On the share of Ba replaced by Sr required for a target band gap in BaTiO3 (cubic perovskite)

The aim is to find the share of Ba replaced by Sr that brings the band gap of BaTiO3 (cubic perovskite) to 2.193 eV within 0.004 eV, using r2SCAN calculations performed in the unnamed code. The available runs are restricted to the settings 0, 33.3, 66.7 and 100 %.

The initial run is made at 66.7 % and gives 2.222 eV. As the value is too high and its dependence on the setting is not yet known, the next run is placed at 0 %. It gives 2.173 eV. Drawing a straight line through the two most recent results gives about 27 % for the target. The run at 33.3 %, the nearest available setting, gives 2.194 eV. With this result the target of 2.193 eV is met within the tolerance, and the search ends.